Al6GaAs7 (R3m): band gap against shear strain between [0001] and [1-100]

At which shear strain between [0001] and [1-100] does the band gap of Al6GaAs7 (R3m) reach 1.12 eV, within 0.01 eV? Calculations with PBE in VASP answer this. The choice of setting is limited to 0, +1.12, +2.25 and +3.38 %.

Start at +2.25 %. The result is 1.15 eV. The value is above the target. The direction is not yet known. A second run at +3.38 % gives 1.11 eV. This meets the target 1.12 eV. No further runs are needed. Interpolation between the runs puts exactly 1.12 eV at about +3.10 %.